### Selection among crystals that contain indium by effective electron mass

This entry searches 13 crystals that contain indium for an effective electron mass of 0.32 mₑ. A deviation of 0.02 mₑ is accepted. Each candidate is calculated in turn with PBE in SIESTA 5.4.2. Relaxation of the structures was done separately, with r2SCAN.

Earlier calculations provide the band gap for all candidates. The table gives them.

```json
[
  {"candidate": "LuInSi2O7", "structure": "C2", "band gap (eV)": 3.6},
  {"candidate": "GaInO3", "structure": "R-3c", "band gap (eV)": 1.5},
  {"candidate": "Sc2AlInSi4O14", "structure": "C2", "band gap (eV)": 3.9},
  {"candidate": "InAg7O4", "structure": "R-3m", "band gap (eV)": 0.6},
  {"candidate": "Sc2Al2InN5", "structure": "C2/c", "band gap (eV)": 1.5},
  {"candidate": "Sc6AlIn3N10", "structure": "Amm2", "band gap (eV)": 0.5},
  {"candidate": "YAlIn2O6", "structure": "R3", "band gap (eV)": 2.4},
  {"candidate": "AlIn3O6", "structure": "R-3", "band gap (eV)": 1.7},
  {"candidate": "ScInSi2O7", "structure": "C2", "band gap (eV)": 3.6},
  {"candidate": "Al5InSb5As", "structure": "Cm", "band gap (eV)": 0.7},
  {"candidate": "Sc4InN5", "structure": "C2/m", "band gap (eV)": 0.7},
  {"candidate": "Ga2InBN4", "structure": "P3m1", "band gap (eV)": 1.1},
  {"candidate": "Sc6Al3InN10", "structure": "Amm2", "band gap (eV)": 0.4}
]
```

Among crystals that contain indium, a larger band gap mostly goes with a larger effective electron mass. This rule comes from earlier results. It is used to pick the next candidate.

1. The first candidate is Al5InSb5As. Its effective electron mass comes out as 0.09 mₑ.
2. A result that is too low calls for a larger band gap. The candidate YAlIn2O6 has 2.4 eV. It yields 0.31 mₑ.

This result meets the target of 0.32 mₑ. The search ends with this crystal.